Searching among crystals that contain phosphorus for a target Young's modulus

Among 11 crystals that contain phosphorus, we look for a Young's modulus of 102 GPa, allowing a tolerance of 2 GPa. The Young's modulus is computed with MACE-MPA-0+D3(BJ) in MACE 0.3.16, one candidate at a time. The formation energy of each candidate is known from earlier calculations and is listed in the following table.

| candidate | structure | formation energy (eV/atom) |
|---|---|---|
| MgAgPO4 | Cmcm | −2.19 |
| Al3As2P | Imm2 | −0.48 |
| Al4SbAsP2 | R3m | −0.37 |
| Ga4AsP3 | Amm2 | −0.39 |
| Al4As2PN | I-4 | −0.62 |
| In4As2PN | I-4 | −0.10 |
| Ga3In3Sb4AsP | Cm | −0.11 |
| NaSrIn3P4 | P-43m | −0.27 |
| Al4As3P | P-43m | −0.46 |
| Al3In3Sb3As2P | Cm | −0.16 |
| Al2GaSbAsP | P1 | −0.32 |

Earlier results for crystals that contain phosphorus show that those with a higher formation energy mostly have a lower Young's modulus. This tendency guides the choice among the candidates.

1. A first calculation for Al4SbAsP2 yields 91 GPa.
2. This is too low, so a crystal with a lower formation energy comes next: Al4As2PN, whose formation energy is −0.62 eV/atom. It gives 106 GPa.
3. A straight line through the last two results puts the target at a formation energy of about −0.55 eV/atom. Of the crystals left, Al3As2P comes nearest, with −0.48 eV/atom, and gives 101 GPa.

This crystal matches the target of 102 GPa within the tolerance and is the one that was looked for.